# On finding a specified band gap among crystals of two elements

This section searches 11 crystals of two elements for a band gap of 2.90 eV within 0.20 eV, calculating one candidate at a time with mTASK in VASP 6.6.1. The geometries on which these values rest were obtained by relaxation with r2SCAN. The table below gives the known mean atomic mass of every candidate.

```json
[
  {"candidate": "TiO2 (I4_1/amd)", "mean atomic mass (u)": 26.6},
  {"candidate": "V3Co (Pm-3n)", "mean atomic mass (u)": 52.9},
  {"candidate": "Au5Sn (R32)", "mean atomic mass (u)": 183.9},
  {"candidate": "MgSe (rock salt)", "mean atomic mass (u)": 51.6},
  {"candidate": "ZnO (wurtzite)", "mean atomic mass (u)": 40.7},
  {"candidate": "Ta8Au (I4/mmm)", "mean atomic mass (u)": 182.7},
  {"candidate": "CaGe2 (rutile)", "mean atomic mass (u)": 61.8},
  {"candidate": "Zr3P4 (I-43d)", "mean atomic mass (u)": 56.8},
  {"candidate": "AlP (zinc blende)", "mean atomic mass (u)": 29.0},
  {"candidate": "BaO2 (I4/mmm)", "mean atomic mass (u)": 56.4},
  {"candidate": "ZnTe (zinc blende)", "mean atomic mass (u)": 96.5}
]
```

In earlier results for crystals of two elements, the mean atomic mass and the band gap mostly move in opposite directions, a higher mean atomic mass corresponding to a smaller band gap. This trend directs the search.

The first candidate is ZnTe, whose band gap comes out as 2.66 eV. The value lies below the target. Choosing a lower mean atomic mass, the next candidate is CaGe2 at 61.8 u, giving 0.00 eV. Against the expected tendency, CaGe2 lies further from the target than the previous candidate. The mean atomic mass is thus not the only factor, and the search goes on. Being below the target, the result points to a crystal with a lower mean atomic mass. For TiO2, with 26.6 u, the calculation gives 3.18 eV. A straight line through the two latest results reaches the target at a mean atomic mass near 29.7 u. With 29.0 u, AlP is the nearest remaining candidate and gives 2.81 eV. The crystal thus meets the target of 2.90 eV, and no further candidate is examined.